Choosing the strain along [0001] under uniaxial stress at which NiCu (R-3m) attains a required volume per atom

For NiCu (R-3m), which strain along [0001] under uniaxial stress gives a volume per atom of 10.69 Å³, within 0.01 Å³? We answer this with calculations in VASP, using PBEsol. The choice of settings is limited to -1.5, 0, +1.5 and +3 %, and no further values can be calculated.

We begin at 0 %, which gives 10.77 Å³. The value so far is too high. Since stretching a crystal usually gives it more volume, the next setting to try is −1.5 %, which gives 10.69 Å³. That is close enough to the target to count, and the search ends here.